### Which of the crystals with the cubic perovskite structure has the wanted effective electron mass

This entry searches 13 crystals with the cubic perovskite structure for one with an effective electron mass of 0.287 mₑ, within 0.010 mₑ. Each candidate is calculated in turn with r2SCAN in VASP. For each candidate, the minimum direct gap is known from earlier calculations:

| candidate | minimum direct gap (eV) |
|---|---|
| TaAgO3 | 2.6 |
| CaHfO3 | 4.6 |
| NaCaBr3 | 4.1 |
| CaLiBr3 | 4.0 |
| GaBiO3 | 2.4 |
| KPbCl3 | 2.5 |
| SrZrO3 | 4.2 |
| BaLiH3 | 3.2 |
| RbCdF3 | 5.5 |
| CsCdCl3 | 3.0 |
| HfPbO3 | 2.9 |
| KCdF3 | 5.6 |
| SrHfO3 | 4.7 |

For crystals with the cubic perovskite structure, earlier results point to a simple pattern: the minimum direct gap and the effective electron mass tend to rise together. A larger minimum direct gap mostly means a larger effective electron mass, and the choice follows from that. A first calculation for CaHfO3 yields an effective electron mass of 0.512 mₑ. That is too high, so the next candidate has a smaller minimum direct gap: GaBiO3, with 2.4 eV. It gives 0.217 mₑ. A straight line through the last two results puts the target at a minimum direct gap of about 2.9 eV. Of the candidates left, HfPbO3 comes nearest, at 2.9 eV, and gives 0.285 mₑ. That is close enough to 0.287 mₑ, which makes this the crystal the search was after.